Which biaxial strain in the (0001) plane gives CdCl2 (R-3m) the wanted band gap

This search looks for the biaxial strain in the (0001) plane that gives CdCl2 (R-3m) a band gap of 3.158 eV, within 0.010 eV. Each run is a calculation with LDA (VWN) in FLEUR MaX-R8.1. Before these calculations, the structures had already been relaxed with PBE+D3(BJ). Runs were possible at a fixed set of values, namely -1, 0, +1 and +2 %.

A first run at 0 % returns 3.089 eV. The value is too low. One run cannot tell us the direction, so we try +1 % next. The result is 3.013 eV. The last two runs define a straight line. It hits the target at roughly -0.9 %. At -1 %, the nearest setting, the value is 3.159 eV. This result is close enough to the target of 3.158 eV. The search is over after three runs.